# MgZnO2 (P-6m2): adjusting the biaxial strain in the (10-10) plane to reach a given volume per atom

Using VASP 6.6.1 and r2SCAN, we look for the biaxial strain in the (10-10) plane at which the calculated volume per atom of MgZnO2 (P-6m2) equals 11.067 Å³, allowing a deviation of 0.007 Å³. You are limited to the settings -1.5, -1, -0.5 and 0 %, and no runs can be made at values in between.

Our first run is at 0 %, and it comes out at 11.160 Å³. Since the value is too high and stretching a crystal usually gives it more volume, there is no need to test settings on the other side. The next run, at -0.5 %, produces 11.115 Å³.

The linear estimate based on the last two runs is about -1.03 %. Since -1 % is the nearest setting we have, we run there and find 11.068 Å³. That is close enough to the target of 11.067 Å³, and the search stops after three runs.